Sought is the strain along [0001] under uniaxial stress at which Cd2SiGeO6 (R3) has a minimum direct gap of 2.06 eV (within 0.01 eV). Calculations with PBEsol in GPAW 26.7.0 are used for this. The runs are restricted to 0, +0.8, +1.6 and +2.4 %.

At 0 %, a value of 2.16 eV is found in the first run. Too high a value was returned by the first run, made at an extreme setting. This left settings on a single side, of which +0.8 % was taken next. It gave 2.12 eV.

The last step went the right way but not far enough, so +2.4 % is tried next. It gives 2.01 eV. From a straight line through the last two results, the target is expected near +1.67 %. The run is made at +1.6 % and gives 2.06 eV. This result is accepted, as it falls within the tolerance of the target. The search required four runs.